**The in-plane stress of C (R-3m) as a function of biaxial strain in the (0001) plane, with a search for a target value**

For C (R-3m), I want the biaxial strain in the (0001) plane that puts the in-plane stress at −14.6 GPa, within 3.0 GPa. The runs use GFN1-xTB in tblite. Runs were possible only at -2, -1, +1 and +2 %, so the answer is limited to these settings.

Starting at +1 %, I get 14.1 GPa.

So far the result is too high, and more stretching needs more tensile stress. I therefore tried −1 % next and got −15.8 GPa.

With this, the search is done. The result is within the tolerance, and it took two runs.

Exactly −14.6 GPa would correspond to about −0.92 %, interpolated between the runs.